Using the unnamed code with PBEsol, we change the share of Nb replaced by Ta for Rb2KNb3O9 (P3m1) until its volume per atom lies within 0.01 Å³ of 13.22 Å³. The available settings are 0, 33.3, 66.7 and 100 %, and no others.

We start at 33.3 % and obtain 13.11 Å³. That is too low, and one run does not show which way to go, so a second run follows at 100 %: 12.93 Å³. The last step went the wrong way, so the next run is on the other side, at 0 %: 13.22 Å³. The result is close enough to 13.22 Å³, and the search ends here.